Here's the question: at which biaxial strain in the (111) plane does the volume per atom of MgZn3S4 (P-43m) reach 20.72 Å³, to within 0.02 Å³? We answer it with PBE calculations in GPAW. The runs available to us cover -1.5, -1, -0.5 and 0 %, and nothing in between.

At 0 %, the first calculation comes out at 20.87 Å³.
With the value too high, and given that stretching a crystal usually gives it more volume, the next setting to try is -1 %. It gives 20.59 Å³.
From a linear estimate based on the last two runs, the target should be near -0.54 %, so the next run is at -0.5 %, the nearest available, giving 20.73 Å³.
Close enough to 20.72 Å³, and the search ends after three runs.